Among 16 crystals that contain zinc, I searched for one whose band gap is 3.339 eV to within 0.100 eV. Each candidate was calculated separately with r2SCAN+rVV10 in the unnamed plane-wave code. The geometries come from a prior relaxation with PBE.

The candidates and their known mean atomic mass are as follows.

```
candidate    structure  mean atomic mass (u)
Zn4CdHg3Se8        R3m                100.47
MgZn2O3         P2_1/m                 33.84
MgZn2O3           P2/m                 33.84
ZnNiO2              P1                 39.02
NbVZnCdO7           P1                 39.42
MnZnS2              Cm                 46.11
ScZn2Al3O8          Cm                 27.48
Zn4Cd3HgSe8        R3m                 89.44
ZnCrAlS4          Imma                 38.94
ZnNiSn8           C222                107.38
Mn3Zn2Cr3C2      P-4m2                 47.56
Zn2Cr3AlS8        R-3m                 40.73
ZrHfZn2O6       P4/mmm                 49.65
HgZnTe2            R3m                130.29
ZnSnBi2O6           Cm                 69.80
Li2Zn2GaSb          Pm                 56.02
```

I guide the choice by a trend seen in earlier results for crystals that contain zinc: those with a higher mean atomic mass mostly have a smaller band gap. I started with Zn2Cr3AlS8 and obtained 1.226 eV. Since the value falls short of the target, I took ScZn2Al3O8, whose mean atomic mass is lower at 27.48 u. The result was 3.301 eV. This is the crystal the search was meant to find, and no further candidates need checking.